Calculations with rev-vdW-DF2 in VASP 6.6.1 determine at which share of S replaced by Te the lattice parameter a of WS2 (R3m) reaches 3.16 Å, to within 0.02 Å. Only the settings 0, 16.7, 50, 83.3 and 100 % can be computed.

The search starts at 16.7 %, which gives 3.22 Å. One run cannot show the direction for a value above the target. A run at 83.3 % is added and gives 3.48 Å. A straight line through the last two runs reaches the target at about 1 %. The nearest available setting, 0 %, gives 3.17 Å. This is within the tolerance, so the search ends.

The table gives every run from this text, in order of execution.

```
share replaced (%)	a (Å)
16.7	3.22
83.3	3.48
0	3.17
```